Which pressure puts the lattice parameter c of InBSbAs (R3m) at 27.203 Å, allowing 0.050 Å either way? Runs with PET-OMat-S in UPET provide the answer. Runs were possible at a fixed set of values, namely 0, 1, 2 and 3 GPa.

The first run, at 2 GPa, gives 26.368 Å. The value stands too low at this point. Because pressure usually shortens the lattice parameters, the right move is clear. The search goes to 1 GPa. There it finds 26.616 Å.

The value moved toward the target but did not reach it. The next run, at 0 GPa, goes further. It gives 27.206 Å. It lies within the tolerance of the target. No further run is needed.